## Search among crystals of space group P1 that contain antimony for a target shear modulus

Among 12 crystals of space group P1 that contain antimony, one with a shear modulus of 24.56 GPa, within 1.00 GPa, was sought. Each candidate was calculated in turn with MACE-MPA-0 in MACE. Before the search, the formation energy of each candidate was already known from earlier calculations:

| candidate | formation energy (eV/atom) |
|---|---|
| Ga5SbAs2N2 | -0.15 |
| MnReSb8 | 0.13 |
| Ga6In2SbAsP6 | -0.33 |
| Al3Ga4InSb8 | -0.16 |
| PdPt3Bi3Sb5 | -0.36 |
| In6Sb2As2PN | -0.08 |
| Al5SbAsP3 | -0.49 |
| Bi6Sb2AsPCl2O8 | -1.05 |
| Ta2SbAsO8 | -2.31 |
| MgGeSbAs | -0.12 |
| Al3GaIn6B2Sb12 | 0.04 |
| TaNbSb2O10 | -2.15 |

The choice of the next candidate was guided by earlier results for crystals of space group P1 that contain antimony: in these, a higher formation energy was mostly found together with a lower shear modulus.

The first candidate was In6Sb2As2PN, with a shear modulus of 21.77 GPa. This was too low, so a crystal with a lower formation energy came next: Al3Ga4InSb8, with a formation energy of -0.16 eV/atom. It gave 24.58 GPa. The search ended here, since this crystal was the one being looked for.